Finding a target volume per atom for ZnS (zinc blende) by varying the biaxial strain in the (001) plane

Our question is simple to state: what biaxial strain in the (001) plane brings the volume per atom of ZnS (zinc blende) to 19.65 Å³, to within 0.03 Å³? Calculations with PBEsol in CP2K 2026.2 will tell us. Runs are available at -2, -1, 0, +1 and +2 % and at no other settings.

Our starting point is 0 %, which gives 19.38 Å³. A value that is too low can be corrected with some basic physics: stretching a crystal usually gives it more volume. So we move to +1 %. This gives 19.53 Å³.

The straight line through our last two points crosses the target near +1.8 %. Running at +2 %, the closest setting, gives 19.67 Å³. That is within the tolerance, and no further runs are needed.